# The band gap of AlGa5N6 (P31m) as a function of biaxial strain in the (0001) plane: locating the target

For AlGa5N6 (P31m), we are looking for the biaxial strain in the (0001) plane that gives a band gap of 1.963 eV within 0.010 eV. Each run is an optB88-vdW calculation in SIESTA. The crystal structures were relaxed beforehand with PBE. We can carry out the calculations at -0.75, 0, +0.75 and +1.5 %, and at no other settings.

At 0 %, the starting point, the result is 2.161 eV.

Too high so far. To see which way the value moves, we ran a second point at +1.5 % and got 1.967 eV.

That is within the tolerance, so the search ends here after two runs.